The question is at which biaxial strain in the (10-10) plane the volume per atom of SiC (wurtzite) reaches 10.895 Å³, within 0.030 Å³, and AM05 calculations in SIESTA are used to find it. We can run the calculation at -1.2, 0, +1.2 and +2.4 % and at no other setting.

The search begins at 0 %, which gives 10.465 Å³.

The value so far is too low, and since stretching a crystal usually gives it more volume, the next setting to try is +2.4 %, which gives 10.894 Å³. That meets the target within the tolerance, so we can stop here.